## Searching crystals of space group Pmm2 for a chosen longitudinal speed of sound

This page tracks a search among 12 crystals of space group Pmm2. The goal is a longitudinal speed of sound of 4.83 km/s, give or take 0.10 km/s. Candidates are calculated one by one with PET-OMAD-S in UPET.

For each candidate, the mean nearest-neighbour distance is known from earlier calculations. The table lists these values.

| candidate | mean nearest-neighbour distance (Å) |
|---|---|
| Au6GeSn | 2.869 |
| TiCu6Mo | 2.518 |
| PtIrW2 | 2.731 |
| AgPtW2 | 2.719 |
| NbVN2 | 2.112 |
| GaCu6Sn | 2.564 |
| MgZn5Se6 | 2.449 |
| GaCu6Ge | 2.555 |
| GaCu6Pb | 2.538 |
| TaNbW2C2N2 | 2.194 |
| Al2In2As3P | 2.471 |
| Ta2NbMoP4 | 2.486 |

In earlier results for crystals of space group Pmm2, candidates whose mean nearest-neighbour distance is larger mostly have a longitudinal speed of sound that is lower. We rely on this when choosing.

1. We start with TaNbW2C2N2. The result is 6.76 km/s.
2. Too high. We move to a larger mean nearest-neighbour distance and try Al2In2As3P (2.471 Å). The result is 4.76 km/s.

This crystal matches the target within the tolerance. The search is done.